The search determines the share of Ga replaced by Al at which the density of GaCdAsS (R3m) reaches 4.2 g/cm³ to within 0.1 g/cm³, using SevenNet-0 calculations in SevenNet 0.13.0. Results are available solely for 0, 25, 50, 75 and 100 %.

Run one, at 75 %, gives 4.4 g/cm³. This is too high, and the direction is not yet known, so a second run is made at 50 %, giving 4.5 g/cm³. Reversing direction, the next run at 100 % yields 4.2 g/cm³. The result matches the target of 4.2 g/cm³ within the tolerance, so the search ends after three runs.